The question is at which thickness of a film with (100) faces the surface energy of GaAlN2 (Pca2_1) reaches 1.860 J/m², within 0.002 J/m². Calculations with PBE in Quantum ESPRESSO answer it. Calculations are available only at 5.5, 8.2, 11 and 13.7 Å.

The first run is at 5.5 Å. It gives 1.697 J/m². The first run was made at a setting at one end of the range, and its value was too low, so only settings on one side remain. The next run therefore uses 8.2 Å, which gives 1.834 J/m².

The last step helped but did not go far enough. The next run, at 11 Å, goes further. It gives 1.857 J/m². The direction was right, but the step was too short. We go further, to 13.7 Å. This gives 1.861 J/m². That meets the target of 1.860 J/m². No further runs are needed.